At which biaxial strain in the (100) plane does Sn4TeSeS2 (Pm) reach a band gap of 0.87 eV, within 0.02 eV? We settle this with GLLB-SC calculations done in GPAW. The crystal structures were relaxed beforehand with rev-vdW-DF2, a different method from the one used for these values. The calculations can be done at -1, -0.5, 0, +0.5 and +1 % and at no other settings.

The first run, at 0 %, gives 0.72 eV.
The result falls short of the target, but one run alone cannot show which way to move. We therefore ran −0.5 %, which gives 0.65 eV.
Taking a straight line through the last two runs, we expect the target near +1.07 %. The run at +1 %, the nearest setting available, gives 0.88 eV.
That result falls inside the tolerance, and the search ends after three runs.